Finding the biaxial strain in the (100) plane that gives In4As3P (Cmm2) a chosen volume per atom

The biaxial strain in the (100) plane is varied until the volume per atom of In4As3P (Cmm2), calculated with PBE in VASP, lies within 0.07 Å³ of 29.73 Å³. Calculations are available only at 0, +1.2, +2.4 and +3.6 %.

At 0 %, the first run gives 28.82 Å³.

+1.2 % comes next and gives 29.27 Å³. It was chosen because the value so far is too low and stretching a crystal usually gives it more volume.

By a straight line through the last two points the target lies at about +2.4 %. The run at +2.4 %, nearest to it, gives 29.77 Å³.

That is close enough to 29.73 Å³. The search needed three runs in all.

The following table gives every run in the sequence in which it was carried out.

| strain (%) | volume per atom (Å³) |
|---|---|
| 0 | 28.82 |
| 1.2 | 29.27 |
| 2.4 | 29.77 |